Point defects in crystals that contain niobium with a chosen change in volume per atom

The task is to find, among 12 point defects in crystals that contain niobium, one with a change in volume per atom of -1.61 %, within 0.10 %. Candidates are calculated one by one with r2SCAN+D3(BJ) in VASP 6.6.1. Each candidate has a known distance to the site's neighbours from earlier work. The values are these:

\begin{tabular}{lrrr}
\hline
candidate & crystal structure & defect & mean distance to neighbours (Å) \\
\hline
NbTe2 & CdI2 type & 25\% Bi & 2.99 \\
NbWS4 & P-6m2 & Re-doped, cell of 24 atoms & 2.40 \\
NbMo3S8 & Pmm2 & 12.5\% P & 2.40 \\
NbSnS4 & P-3m1 & Al-doped, cell of 24 atoms & 2.42 \\
NbWSe4 & P-6m2 & P-doped, cell of 24 atoms & 2.40 \\
Nb2WMoS8 & Pmm2 & 12.5\% Bi & 2.68 \\
Nb2CS2 & R-3m & P-doped, cell of 35 atoms & 2.51 \\
TaNbW2Se8 & Pmm2 & Bi-doped, cell of 24 atoms & 3.00 \\
HfNbS4 & P-3m1 & Sc-doped, cell of 24 atoms & 2.53 \\
NbW3SeS7 & P3m1 & P-doped, cell of 36 atoms & 2.42 \\
NbMo3Se8 & P-6m2 & S-doped, cell of 36 atoms & 2.41 \\
Nb4Se3S5 & P3m1 & 20\% Cl & 2.54 \\
\hline
\end{tabular}

In point defects in crystals that contain niobium, the change in volume per atom is mostly larger where the distance to the site's neighbours is larger. Earlier results show this, and we use it to choose.

1. Bi-doped TaNbW2Se8 is calculated first. It gives 1.09 %.
2. Too high. Next comes a crystal with a smaller distance to the site's neighbours, Nb4Se3S5 with 20% Cl (2.54 Å). Result: -0.40 %.
3. The result is above the target. So the next pick is Re-doped NbWS4, with a smaller distance to the site's neighbours of 2.40 Å. It gives -1.58 %.

That is close enough to -1.61 %. This crystal is the answer.